Which of the crystals that contain oxygen has the wanted transverse speed of sound

The question is which of 15 crystals that contain oxygen has a transverse speed of sound of 1.61 km/s, within 0.20 km/s. We calculate the transverse speed of sound with r2SCAN in the unnamed code, one candidate at a time.

The mean atomic mass of every candidate is known in advance, so here it is.

```
candidate              mean atomic mass (u)
CdSnO3 (R3c)                           55.8
Sn9Pb3O16 (C222)                       69.5
HfNiO3 (R-3)                           57.0
ZrSi3O8 (P2/m)                         25.3
MgGa2O4 (R3m)                          32.5
Mg2ZnCdO4 (P3m1)                       36.3
Ca2AlRuO6 (Fm-3m)                      30.4
Si3SnO8 (P2/m)                         27.6
WPbO4 (I4_1/amd)                       75.8
Mg2ZnCdO4 (Amm2)                       36.3
Ba2Fe2Se2OF2 (I4/mmm)                  66.5
Ca2MgTeO6 (Fm-3m)                      32.8
SrO (NiAs type)                        51.8
AsNO (I2_12_12_1)                      35.0
GaIn3O6 (R-3)                          51.0
```

Earlier results for crystals that contain oxygen show that those with a higher mean atomic mass mostly have a lower transverse speed of sound. That gives us a way to choose the next candidate.

So we try ZrSi3O8 first, and the transverse speed of sound is 6.03 km/s. The value is above the target, so we move to WPbO4, with its higher mean atomic mass of 75.8 u. It gives 1.51 km/s. That meets the target of 1.61 km/s within the tolerance, so this crystal is the answer. The search took two runs.